### Matching a desired electron affinity across films with (100) faces that contain oxygen

The question here is which of 12 films with (100) faces that contain oxygen has an electron affinity of 2.145 eV, within 0.200 eV, with the electron affinity calculated for one candidate at a time at the HSE06@PBE level in GPAW. The geometries entering these calculations stem from an earlier relaxation with PBE. Previous calculations have established the band gap for each candidate, and the table that follows gathers these results.

```
candidate      crystal structure    film  band gap (eV)
AlGaTeO6(100)            P-42_1m   4.6 Å          3.547
CsLiTeO4(100)                I-4   9.1 Å          4.477
LiGeBO4(100)                 I-4   9.1 Å          5.068
LiSiNO(100)               Pca2_1  13.1 Å          5.066
SiGeN2O(100)                P2_1   4.8 Å          3.956
ZrSiO4(100)                I-4m2   5.6 Å          4.994
LiNO2(100)                  Imm2   9.9 Å          4.553
MgTaNbO6(100)             P4_2nm   9.5 Å          4.830
ZrHfO4(100)                I-4m2   8.0 Å          5.859
SnO2(100)                 rutile   9.6 Å          2.871
InHO2(100)                Pmn2_1  16.7 Å          3.078
Zn3SO2(100)                 Imm2   7.0 Å          3.235
```

Since earlier results for films with (100) faces that contain oxygen show that those with a larger band gap mostly have a smaller electron affinity, the band gap of each candidate offered a guide to where its electron affinity would lie.

The first calculation, for Zn3SO2(100), returns 4.079 eV.

The value lies above the target, which points to a candidate whose band gap is larger. For LiNO2(100), with 4.553 eV, the result is 3.114 eV.

Too high a result leads next to LiGeBO4(100), whose band gap of 5.068 eV is larger, and the calculation gives 3.495 eV.

Against expectation, LiGeBO4(100) takes the search further from the target, showing that the band gap does not account for everything. As the result exceeds the target, the search turns to a crystal with a larger band gap, namely ZrHfO4(100) (5.859 eV), and obtains 2.095 eV.

This crystal is therefore the one that was sought, and the search ended there.